Among 14 crystals that contain tungsten, a crystal with a density of 17.141 g/cm³, within 0.500 g/cm³, was sought. Candidates were calculated one after another with r2SCAN in the unnamed plane-wave code. Each candidate was listed with its mean atomic mass, which was known beforehand.

| candidate | mean atomic mass (u) |
|---|---|
| W6Mo (C2/m) | 171.28 |
| W3MoN4 (Pmn2_1) | 87.94 |
| Cs2WBr3Cl3 (R3m) | 88.41 |
| WSn2 (P6_422) | 140.42 |
| Cr5W2 (C2/m) | 89.67 |
| Al2W3Mo3 (R32) | 111.67 |
| Al5W (R32) | 53.12 |
| WSnO4 (I4_1md) | 61.09 |
| HfWO4 (Cmmm) | 71.05 |
| TaW (P4/mmm) | 182.39 |
| CuWO4 (P2/c) | 51.90 |
| ZrWN (P3m1) | 96.36 |
| W2MoSi5Ge (Cm) | 75.19 |
| Ta5RuW4 (P4/mmm) | 174.12 |

Earlier results for crystals that contain tungsten had shown that those with a higher mean atomic mass mostly had a higher density. This guided the choice of candidates.

First, CuWO4 was calculated, giving 7.936 g/cm³.

The value lay below the target. WSn2, with a higher mean atomic mass of 140.42 u, was calculated next and gave 12.000 g/cm³.

A result that low called for a higher mean atomic mass. The next candidate, Ta5RuW4, with a mean atomic mass of 174.12 u, gave 17.435 g/cm³.

The target was met by Ta5RuW4, at 17.435 g/cm³, after three runs.